Target: band gap of Ge2N2O (Cmc2_1) equal to 2.536 eV ± 0.009 eV, varying the biaxial strain in the (100) plane. Method: PBE, run in GPAW. The set of permitted settings is restricted to -2.4, -1.2, 0, +1.2 and +2.4 %.

A first calculation at 0 % returns 2.482 eV. Since the result lies below the target and one run fixes no direction, a further run is made at -1.2 %. It yields 2.539 eV. With this result the target of 2.536 eV is reached within the tolerance, and the search stops. Exact 2.536 eV: about -1.14 %, by interpolation between runs.